## The band gap of CdCu2GeSe4 (I-42m) as a function of biaxial strain in the (001) plane

The aim was to find the biaxial strain in the (001) plane at which CdCu2GeSe4 (I-42m) has a band gap of 0.71 eV, to within 0.01 eV, using HSE06 calculations in VASP 6.6.1. We took structures that had already been relaxed with r2SCAN. Calculations are available only at -2, -1, 0, +1 and +2 %, so the answer is limited to these settings.

We started at +1 %, which gives 0.78 eV. The value is above the target, but a single run gives no direction, so we tried 0 % next and obtained 0.86 eV. By a linear estimate from the last two results the target lies near +1.9 %, so the next run was at +2 %, the closest available, giving 0.71 eV. That is close enough to the target, 0.71 eV, and the search stops here after three runs.

For reference, the runs just described are summarised below in the order in which they were performed.

```
strain (%)  band gap (eV)
1                    0.78
0                    0.86
2                    0.71
```